The question for this part of the work was which of 12 crystals with the cubic perovskite structure reaches a band gap of 1.294 eV, within 0.100 eV. We answered it with PBEsol calculations in FLEUR, one candidate after another. Structural relaxation had already been carried out with LDA before these values were calculated. The mean atomic mass of every candidate is already known and is listed in the table below.

| candidate | mean atomic mass (u) |
|---|---|
| RbMgF3 | 33 |
| RbCdF3 | 51 |
| PbGeO3 | 66 |
| RbCuF3 | 41 |
| SrTiO3 | 37 |
| SiPbO3 | 57 |
| RbMnF3 | 39 |
| CsPbBr3 | 116 |
| CsTlI3 | 144 |
| CsCaH3 | 35 |
| PbTiO3 | 61 |
| RbNiF3 | 40 |

The selection was guided by the trend seen earlier for crystals with the cubic perovskite structure, in which a higher mean atomic mass mostly comes with a smaller band gap.

Our starting point was PbGeO3, for which the calculation gave 0.000 eV. The result was too low. We therefore chose a candidate with a lower mean atomic mass, RbCuF3 with 41 u, and obtained 0.000 eV. This is too low, so we turned next to a crystal with a lower mean atomic mass, namely CsCaH3, whose mean atomic mass is 35 u. It gave 2.806 eV. Since the value lay above the target, the next candidate was RbNiF3, which has a higher mean atomic mass of 40 u, and its calculation returned 1.325 eV. This is the crystal that was sought, so the search ended here after four runs.